Finding the pressure for a target band gap in Sr2HfSnO6 (C2/m)

The question is at which pressure the band gap of Sr2HfSnO6 (C2/m) reaches 4.58 eV, within 0.03 eV. Calculations with PBEsol in VASP answer it. The only settings that can be computed are 0, 4, 8 and 12 GPa.

At 0 GPa, the first run gives 4.09 eV. The first run was made at a setting at one end of the range, and its value was too low, so only settings on one side remain. The next run therefore uses 8 GPa, which gives 4.56 eV. With 4.56 eV at 8 GPa, the target is met. The search took two runs.